**Determination of the thickness of a film with (001) faces that yields a target minimum direct gap in TiO2 (I4_1/amd)**

For TiO2 (I4_1/amd), the thickness of a film with (001) faces is sought at which the minimum direct gap comes to 2.11 eV, with a tolerance of 0.02 eV. The runs are PBEsol calculations performed in CP2K 2026.2. Within the present scheme, calculations are possible exclusively at 4.8, 9.6, 14.3 and 19.1 Å.

The first run, at 14.3 Å, gives 1.74 eV.

This is below the target. To establish which way the value changes, a second run is made at 19.1 Å, with the result 1.72 eV.

Since the last step went the wrong way, the setting is moved to the opposite side, to 9.6 Å, where the value is 1.77 eV.

The last step was in the correct direction but too small. A further step to 4.8 Å yields 2.11 eV.

Since this is within the tolerance, the search terminates here, having required four runs.